For 13 crystals that contain bismuth, PBEsol calculations in the unnamed code determine the formation energy one crystal at a time until one matches -2.2033 eV/atom within 0.1000 eV/atom.

Earlier calculations supply these values of the mean nearest-neighbour distance for the candidates:

| candidate | structure | mean nearest-neighbour distance (Å) |
|---|---|---|
| InBi2N3 | P-3m1 | 2.45 |
| LuBiO4 | I4_1/a | 2.09 |
| Li3Bi | Fm-3m | 2.88 |
| NbBiO4 | Pnna | 1.95 |
| Cu4BiSb3S8 | Pm | 2.33 |
| CdBiBrO2 | P2_1/m | 2.28 |
| LiBiPCl | Pmn2_1 | 2.55 |
| In2CuBiSe2 | I-4m2 | 2.58 |
| Ba2TaBiO6 | C2/m | 2.16 |
| AlBi3O6 | Imm2 | 2.06 |
| MnCdBi2 | P4/nmm | 2.97 |
| Mg4Bi2O | I4/mmm | 2.41 |
| Ga2InBi2P | P3m1 | 2.59 |

This trend holds for crystals that contain bismuth in earlier results: as the mean nearest-neighbour distance gets larger, the formation energy mostly gets higher. It guides which candidate comes next.

The first candidate is InBi2N3, with a formation energy of 0.5521 eV/atom. The result exceeds the target. We pick NbBiO4, with a smaller mean nearest-neighbour distance of 1.95 Å, and obtain -2.1708 eV/atom. This crystal meets the target, and the search ends.